The search looks among 12 crystals that contain ruthenium for one with a formation energy of −2.52 eV/atom, within 0.09 eV/atom. Each candidate is calculated in turn with PBE in Quantum ESPRESSO. The table lists the candidates with their known mean atomic mass.

| candidate | mean atomic mass (u) |
|---|---|
| Sr2RuMoO6 (I4/m) | 46.8 |
| TiNbRu2 (Pmma) | 85.7 |
| BaCaRu2O6 (I-42m) | 47.6 |
| IrRuGe2 (Pmc2_1) | 109.6 |
| TiNbAl4CuRu (P-4m2) | 51.7 |
| CoNiRu2 (Pmmm) | 79.9 |
| Co2NiRuSi4 (R-3m) | 48.7 |
| Sr3CaSc2Ru2O12 (R3) | 39.3 |
| Al3NiRu (I4mm) | 48.1 |
| RuWMo2 (Heusler) | 119.2 |
| VRu (CsCl type) | 76.0 |
| RuS2 (Pa-3) | 55.1 |

The search was guided by earlier results for crystals that contain ruthenium. In these, the formation energy is mostly higher where the mean atomic mass is higher. The first candidate is RuWMo2. Its formation energy is 0.19 eV/atom. The result is too high. The next crystal, Sr3CaSc2Ru2O12, has a lower mean atomic mass of 39.3 u. It yields −2.48 eV/atom. The crystal meets the condition. The search took two runs.